Share of N replaced by O and the maximum gap near the Fermi level of InAlN2 (Cm)

This section asks one question. What share of N replaced by O gives InAlN2 (Cm) a maximum gap near the Fermi level of 0.82 eV, within 0.03 eV? Runs with PBEsol in GPAW settle it. The available settings are 0, 6.25, 12.5 and 25 %. No others can be used.

At 0 %, the first run yields 1.19 eV. The search started from an extreme setting. That run gave a value that was too high. All remaining settings therefore lie on one side. The next choice was 6.25 %, which gave 0.89 eV. The step helped but was too small. Going on to 12.5 % gives 0.81 eV. The result lies within the tolerance. No further runs are needed.